Which of 9 crystals that contain copper comes to a formation energy of -1.9573 eV/atom, give or take 0.0800 eV/atom? To find out, PBEsol calculations in VASP 6.6.1 are run for one candidate at a time. The table below lists the mean nearest-neighbour distance for each candidate, taken from earlier calculations.

```
candidate    structure  mean nearest-neighbour distance (Å)
Cu4BiAs2PS4         Pm                                 2.26
Cu7Ir           P4/mmm                                 2.53
Mg2CuO3          P-3m1                                 2.10
Al2CuRu3         P-3m1                                 2.54
GaInCu2S4          I-4                                 2.30
CuAu2            P-3m1                                 2.66
CoCu         CsCl type                                 2.42
CuAu2Sn3            Cm                                 2.68
NbCuO3            R-3c                                 1.96
```

Among crystals that contain copper, a larger mean nearest-neighbour distance has generally gone together with a higher formation energy in earlier results, which helps to decide which candidate to try. The first candidate is CoCu, with a calculated formation energy of 0.2712 eV/atom. Since the result lies above the target, the next candidate should have a smaller mean nearest-neighbour distance. The crystal NbCuO3, with 1.96 Å, gives -1.9885 eV/atom. With this the result falls inside the tolerance, which identifies the crystal that was looked for.